## The strain normal to the plane of GeSn (zinc blende) as a function of biaxial strain in the (001) plane: locating the target

The question for GeSn (zinc blende) is at which biaxial strain in the (001) plane its strain normal to the plane reaches -1.429 %, within 0.100 %. We are answering it with PBEsol calculations in Quantum ESPRESSO 7.5. Runs are only possible at -1.6, -0.8, +0.8 and +1.6 %.

First up is the run at +0.8 %, which gives -0.745 %. Our current value is too high, and a crystal that is stretched in a plane usually gets thinner across it. That tells us which side to search, so the next setting was +1.6 %, giving -1.491 %. That is within the tolerance, so the search ends here after two runs.